Target: a volume per atom of 15.51 Å³, give or take 0.70 Å³. Candidates: 12 crystals that contain zinc. Method: PBE in VASP, one crystal per run. The mean atomic mass is known for all candidates. Here it is:

| candidate | structure | mean atomic mass (u) |
|---|---|---|
| ZnCdSe2 | P-4m2 | 83.9 |
| Mg5ZnS6 | P31m | 31.6 |
| LiMgZn3Cu4Si3 | P1 | 47.2 |
| ZnCd3Te4 | P4/mmm | 114.1 |
| ZnO | I4_1md | 40.7 |
| ZnTl | WC type | 134.9 |
| Zn5O2 | I4/mmm | 51.3 |
| Zn2CdTe3 | P6_3mc | 104.3 |
| ZnC4 | I4/m | 22.7 |
| ZnCd2S | P6/mmm | 80.6 |
| BaZnSbF | P4/nmm | 85.9 |
| TaZn2B3 | P6/mmm | 57.4 |

The choice is guided by earlier results for crystals that contain zinc, in which a higher mean atomic mass mostly meant a larger volume per atom. Starting with ZnC4, we get a volume per atom of 9.90 Å³. Too low. So next a crystal with a higher mean atomic mass: Zn5O2, whose mean atomic mass is 51.3 u. It gives 15.96 Å³. That matches the target of 15.51 Å³, so this crystal is the one, found after two runs.